**A crystal of the required elastic constant C11 among crystals of space group I-4m2**

The exercise asked which of 12 crystals of space group I-4m2 had an elastic constant C11 of 92.7 GPa, within 10.0 GPa. The elastic constant C11 was calculated with LDA in VASP, one candidate at a time.

Before the search, we gathered the formation energy of each candidate from earlier calculations:

```
candidate   formation energy (eV/atom)
SiGe9                             0.01
Al3AsP2                          -0.55
Si2Pb3C                           0.90
ZrGeO4                           -2.84
ZrHfSiGeO8                       -3.29
Hf2SiSnO8                        -3.16
Al5SbAs2P2                       -0.42
In3As2P                          -0.20
GaB2PN2                          -0.53
Ga5SbAs2P2                       -0.28
TaAl2Ni                          -0.22
YTaSi2O8                         -3.39
```

Earlier data on crystals of space group I-4m2 showed a higher formation energy mostly paired with a lower elastic constant C11. The next candidate was chosen with this in mind. The search started with Hf2SiSnO8. Its elastic constant C11 was 359.6 GPa. Since the last result was too high, a candidate with a higher formation energy was taken. For TaAl2Ni (-0.22 eV/atom), 212.7 GPa was obtained. The last value exceeded the target, so Si2Pb3C, with its higher formation energy of 0.90 eV/atom, was calculated next, giving 95.0 GPa. This crystal fell within the tolerance, so the search was complete after three runs.